The task is to find which of 12 crystals of space group Cmcm has a formation energy of -0.67 eV/atom, within 0.06 eV/atom. For this, the formation energy of one candidate after another is calculated with PBEsol, using Quantum ESPRESSO.

From earlier calculations, the mean nearest-neighbour distance is already available for every candidate. These values are shown below.

```
candidate	mean nearest-neighbour distance (Å)
Mg3VN3	1.95
FePO4	1.60
SrZrO3	2.18
YGe	2.79
CsAg2Cl3	2.69
NaSbO3	2.07
Li2SO4	1.63
BaGe	3.01
Ca2AuP	2.82
ZrAl	2.75
CsCu2Br3	2.62
Au2PbP2	2.39
```

Earlier results for crystals of space group Cmcm show that those with a larger mean nearest-neighbour distance mostly have a higher formation energy. This is used to guide the choice of the next candidate.

A value of -0.98 eV/atom is obtained for CsAg2Cl3, the first candidate.

The value is too low. The next candidate is therefore YGe, whose mean nearest-neighbour distance of 2.79 Å is larger, and -0.98 eV/atom is found for it.

The result lies below the target. For this reason BaGe is taken next, as its mean nearest-neighbour distance is larger (3.01 Å). A value of -0.65 eV/atom is obtained.

Since the result is close enough to the target, -0.67 eV/atom, this crystal is taken as the answer.